The aim here is to find the pressure at which GaAlSb2 (P-4m2) has a band gap of 0.414 eV, give or take 0.009 eV, using calculations with PBE in VASP. The choice is limited, as the calculations can be carried out only at 0, 1, 2 and 4 GPa.

The first run, at 0 GPa, gives 0.345 eV. The search began at an extreme setting, and the result came out too low. That leaves settings on one side only. Trying 2 GPa next gives 0.451 eV. If the last two results are joined by a straight line, the target lies at about 1.3 GPa. The nearest setting available, 1 GPa, gives 0.412 eV. Close enough to the target of 0.414 eV, that result ends the search.